Target: a volume per atom of 23.344 Å³ for AuSn (NiAs type), with a tolerance of 0.060 Å³. The setting to vary is the biaxial strain in the (0001) plane, and the calculations use HSE06 in VASP. Only the settings -2, -1, 0, +1 and +2 % are available, so the search is limited to these values.

The first run, at 0 %, gives 23.026 Å³.

Our value is too low, and stretching a crystal usually gives it more volume. The search therefore moves to +2 %, where we get 23.698 Å³.

From the last two runs, a linear estimate points to +0.9 %. Rounding to the nearest available setting, we run at +1 % and obtain 23.358 Å³.

That is within the tolerance, and the search ends after three runs.

For reference, here are all the runs from this search, in the order they were carried out:

<table>
<tr><th>strain (%)</th><th>volume per atom (Å³)</th></tr>
<tr><td>0</td><td>23.026</td></tr>
<tr><td>2</td><td>23.698</td></tr>
<tr><td>1</td><td>23.358</td></tr>
</table>